**A search for a target mean nearest-neighbour distance of PdO (P4_2/mmc) by adjusting the share of O replaced by Se**

For PdO (P4_2/mmc), the share of O replaced by Se is varied until the mean nearest-neighbour distance reaches 2.201 Å within 0.010 Å, with each run calculated by LDA in SIESTA 5.4.2. At settings other than 0, 25, 50, 75 and 100 %, no runs could be done.

The search begins at 50 %, and the result there is 2.181 Å.

The value is too low. Since a single run does not show the direction, a second run follows at 75 %, giving 2.206 Å. The difference from the target is within the tolerance, and the search was complete after two runs.